Searching among crystals that contain boron for a chosen mean nearest-neighbour distance

Among 13 crystals that contain boron, the aim is one with a mean nearest-neighbour distance of 2.3416 Å, give or take 0.0400 Å. The mean nearest-neighbour distance is calculated with LDA in GPAW for one candidate after another. The table below lists the mean atomic mass of each candidate, known beforehand.

\begin{tabular}{lrr}
\hline
candidate & structure & mean atomic mass (u) \\
\hline
GaB3AsN3 & Cm & 27.4 \\
VBC & P-6m2 & 24.6 \\
BP & P6\_3/mmc & 20.9 \\
Al3BN4 & P3m1 & 18.5 \\
BAs & wurtzite & 42.9 \\
LaYRu6B4 & P6/mmm & 73.1 \\
LuRh3B & Pm-3m & 98.9 \\
GaBPN & P3m1 & 31.4 \\
LaLu3B & Pm-3m & 134.9 \\
GaB2As2P & P3m1 & 45.4 \\
Sc3InB & Pm-3m & 52.1 \\
Re3B & Cmcm & 142.4 \\
AlB3P2N2 & Pmm2 & 18.7 \\
\hline
\end{tabular}

A useful pattern holds for crystals that contain boron in earlier results: a higher mean atomic mass mostly comes with a larger mean nearest-neighbour distance. A calculation for VBC opens the search and yields 1.8268 Å. Since the value is below the target, LuRh3B follows, its mean atomic mass of 98.9 u being higher. It returns 2.2169 Å. By a linear estimate from the last two results, the target lies near a mean atomic mass of 122.7 u. The closest remaining candidate is LaLu3B, at 134.9 u, which yields 2.6583 Å. In the end, no crystal turned up. Between 98.9 u and 134.9 u is where the mean atomic mass of the sought crystal ought to fall, according to both the rule behind the search and the values obtained so far, but every candidate not yet tried lies outside that band. The best near miss was LuRh3B, at 2.2169 Å.